# Searching crystals of space group Fmm2 for a specified net spin moment per atom

Among 12 crystals of space group Fmm2, one with a net spin moment per atom of 0.192 μB to within 0.020 μB is sought. Candidates are calculated one after another, using PBE in VASP 6.6.1. For each candidate, the volume per atom from earlier calculations is given in the following table.

<table>
<tr><th>candidate</th><th>volume per atom (Å³)</th></tr>
<tr><td>FeCoNi2B2</td><td>8.8</td></tr>
<tr><td>MnFe2NiB2</td><td>9.0</td></tr>
<tr><td>CoNi3B2</td><td>8.7</td></tr>
<tr><td>LaFeNi8Ge4</td><td>13.5</td></tr>
<tr><td>Ba2Mn5C4</td><td>13.0</td></tr>
<tr><td>LuZn8Fe4</td><td>14.6</td></tr>
<tr><td>FePt3B2</td><td>11.8</td></tr>
<tr><td>Y6V6P17</td><td>18.7</td></tr>
<tr><td>VCo2MoSi2</td><td>14.0</td></tr>
<tr><td>MnIrRuSn7</td><td>21.4</td></tr>
<tr><td>CoPd3B2</td><td>11.2</td></tr>
<tr><td>Fe5SiC2</td><td>9.3</td></tr>
</table>

Earlier results for crystals of space group Fmm2 show that those with a larger volume per atom mostly have a smaller net spin moment per atom. This guides the choice of candidates.

Starting with LaFeNi8Ge4, the calculated net spin moment per atom is 0.159 μB. With the value too low, the next choice is Ba2Mn5C4, whose volume per atom of 13.0 Å³ is smaller. The calculation gives 0.000 μB. For Ba2Mn5C4, the result departs from the target instead of approaching it. This indicates that the volume per atom does not account for everything. The search continues nonetheless. Since the value falls short of the target, the search moves to a smaller volume per atom and takes CoPd3B2 (11.2 Å³). Its result is 0.185 μB. This meets the target: CoPd3B2 gives 0.185 μB, after three runs.